Finding a crystal with a set substitution energy among arsenic-doped crystals that contain selenium

The question was which of 11 arsenic-doped crystals that contain selenium has a substitution energy of 1.968 eV, within 0.080 eV. We calculated the substitution energy for one candidate at a time with r2SCAN in the unnamed plane-wave code.

Earlier calculations had given the change in volume per atom for every candidate, as shown in the following table.

```
candidate,crystal structure,defect,change in volume (%)
Ag2HgSnSe2S2,C2,"As-doped, cell of 32 atoms",0.425
Li2Se,antifluorite,"As-doped, cell of 48 atoms",0.394
Mg3Pb4Se4S3,R3m,"As-doped, cell of 42 atoms",-0.363
Sb4Te4SeS,P1,"As-doped, cell of 30 atoms",-2.647
ZrSe2,P2_1/c,"As-doped, cell of 24 atoms",0.048
Ga4SnSb2Se,I-42m,"As-doped, cell of 40 atoms",-1.161
InCuSe2,I-42d,"As-doped, cell of 32 atoms",-0.214
Ba4Se3S5,P1,"As-doped, cell of 36 atoms",0.565
ZnHg3Se2S2,Pmm2,"As-doped, cell of 32 atoms",-0.370
ZnCdSeS,Pmm2,"As-doped, cell of 32 atoms",0.702
IrSnSe,P2_1/c,"As-doped, cell of 36 atoms",-0.702
```

Among arsenic-doped crystals that contain selenium, a larger change in volume per atom had mostly gone with a higher substitution energy in earlier results, and we chose candidates accordingly. A first calculation for As-doped ZnCdSeS gave 2.471 eV. Since the result was too high, we chose As-doped ZrSe2, with a smaller change in volume per atom (0.048 %). Its result was 1.939 eV. This was the crystal we were looking for, so the search ended after two runs.